Locating the biaxial strain in the (0001) plane at which ZrSnTe4 (P-3m1) reaches a set volume per atom

At which biaxial strain in the (0001) plane does the volume per atom of ZrSnTe4 (P-3m1) reach 32.074 Å³, within 0.030 Å³? We answer this with r2SCAN+D3(BJ) calculations in VASP. We can run the calculation at -0.5, 0, +0.5 and +1 %, but not at any other setting.

The search begins at +0.5 %, which gives 32.013 Å³.

The current result is too low, and stretching a crystal usually gives it more volume. The search accordingly continues with +1 % and obtains 32.172 Å³.

No setting meets the tolerance. The target of 32.074 Å³ lies between the results for +0.5 % and +1 %, which are neighbouring settings, but neither is close enough. The nearer one is +0.5 %, with 32.013 Å³. A straight line between the two results reaches the target at about +0.69 %.